Control of the mean nearest-neighbour distance of InSb (zinc blende) through the share of In replaced by Ga

I searched for the share of In replaced by Ga at which the calculated mean nearest-neighbour distance of InSb (zinc blende) equals 2.776 Å within 0.009 Å. All runs used PBE in Quantum ESPRESSO 7.5. Only a fixed set of settings could be run, namely 0, 25, 50, 75 and 100 %.

At 0 %, the first calculation yielded 2.870 Å. At the extreme setting used first, the result came out too high. This left settings on one side only, and the following run, at 50 %, gave 2.750 Å. With the target bracketed by 0 % and 50 %, I chose 25 %, which lies in between, and obtained 2.776 Å. The result meets the target of 2.776 Å within the tolerance, which ended the search after three runs.